**Screening crystals that contain barium for a target formation energy**

Among 13 crystals that contain barium, one with a formation energy within 0.10 eV/atom of -0.72 eV/atom is sought. Calculations are performed with vdW-DF-C09 in SIESTA 5.4.2 for a single candidate at a time.

The table below lists the mean nearest-neighbour distance of the candidates, taken from earlier calculations.

| candidate | structure | mean nearest-neighbour distance (Å) |
|---|---|---|
| Ba3Al2In2 | Immm | 3.09 |
| BaSnO2 | P4/nmm | 2.42 |
| Ba3Al2Sn2 | Immm | 3.07 |
| Ba3Al2Si2 | Immm | 2.95 |
| BaSnO3 | cubic perovskite | 2.25 |
| BaTiAl2O6 | P4/mmm | 1.99 |
| BaZrAl4Si2Ge2 | P2/m | 2.60 |
| BaPd2Sb2 | P4/mmm | 2.89 |
| Ba2TaRuO6 | Fm-3m | 2.17 |
| Ba3LaTaAl3O12 | Amm2 | 2.10 |
| Ba2TaBiO6 | P2_1/c | 2.19 |
| BaSrCl2F2 | R-3m | 2.75 |
| Ba2La2CuO6 | I4/mmm | 2.24 |

Earlier results for crystals that contain barium show that those with a larger mean nearest-neighbour distance mostly have a higher formation energy. This guides the choice of candidates.

1. Starting with BaSnO2, one obtains a formation energy of -1.95 eV/atom.
2. As the result falls short of the target, the next candidate should have a larger mean nearest-neighbour distance. BaPd2Sb2, at 2.89 Å, is chosen and yields -0.68 eV/atom.

Accordingly, this is the crystal sought, and the search is concluded.